The question is at which biaxial strain in the (001) plane the volume per atom of ZrO2 (P4_2/nmc) reaches 10.83 Å³, within 0.02 Å³, and PBEsol calculations in VASP are used to find it. Runs are only possible at -2.4, -1.6, -0.8 and 0 %, so the answer has to come from one of those settings.

The first run, at 0 %, gives 11.10 Å³. The value so far is too high, and since stretching a crystal usually gives it more volume, the next setting to try is −1.6 %, which gives 10.83 Å³. The result is within the tolerance, which ends the search after two runs.